Ga2InAsP2 (P3m1): mean nearest-neighbour distance as a function of pressure

The question is at which pressure the mean nearest-neighbour distance of Ga2InAsP2 (P3m1) reaches 2.43 Å, within 0.01 Å. Calculations with rev-vdW-DF2 in CP2K 2026.2 answer it. The permitted settings are 0, 2, 4 and 6 GPa. Runs at other settings are not possible.

A first calculation at 0 GPa yields 2.45 Å.

The result up to now is too high. The relevant fact is that pressure usually brings the atoms closer together. This points toward 2 GPa. At 2 GPa the value is 2.43 Å.

This is close enough to the target. No further runs are needed.